Sought is the biaxial strain in the (110) plane at which LiCl (rock salt) has a mean nearest-neighbour distance of 2.552 Å (within 0.002 Å). Calculations with PBEsol in Quantum ESPRESSO 7.5 are used for this. Runs may be carried out at 0, +1.5, +3 and +4.5 %, and at no other settings.

The search is started at 0 %, where 2.532 Å results.

It is known that stretching a crystal usually moves its atoms apart. With the current value too low, the search was therefore moved to +1.5 %, which gave 2.541 Å.

A straight line through the last two runs reaches the target at about +3.3 %. The nearest available setting, +3 %, gives 2.552 Å.

This result is accepted, as it falls within the tolerance of the target. The search required three runs.